### Selecting among crystals that contain tantalum by volume per atom

The aim was to identify which of 11 crystals that contain tantalum had a volume per atom of 20.48 Å³ within 0.40 Å³. Candidates were calculated one after the other with PET-MAD-S 1.6 in UPET.

The previously known mean atomic mass of the candidates is tabulated below.

| candidate | structure | mean atomic mass (u) |
|---|---|---|
| Ta3Nb2Si2C3 | Imm2 | 82.1 |
| TaSi8SnC10 | R3m | 32.2 |
| Ta8C5 | R-3m | 116.0 |
| TaGe2 | P6_222 | 108.7 |
| LuScTa2Se8 | Cm | 101.1 |
| ZrHf2TaSi4 | Pmm2 | 92.7 |
| Zr3Ta3Sn2 | Pmm2 | 131.7 |
| Sc2TaSbN4 | P-6m2 | 56.1 |
| TaNbN | P3m1 | 96.0 |
| Ti2TaAl12Mo | P4/mmm | 43.5 |
| TaNb3Sb4 | Pmm2 | 118.3 |

Earlier results for crystals that contain tantalum showed that those with a higher mean atomic mass mostly had a larger volume per atom. This trend guided the choice of candidates.

1. First, 17.34 Å³ was obtained for ZrHf2TaSi4.
2. To raise the result, we selected Ta8C5, whose mean atomic mass of 116.0 u was higher, and obtained 13.10 Å³.
3. Against the expected tendency, Ta8C5 gave a value further from the target. The mean atomic mass was therefore not the only factor, and the search went on. Since the value fell short of the target, the next candidate was chosen with a higher mean atomic mass. The calculation for Zr3Ta3Sn2 (131.7 u) yielded 20.28 Å³.

The result met the target of 20.48 Å³ within the tolerance, and this crystal was taken as the one sought.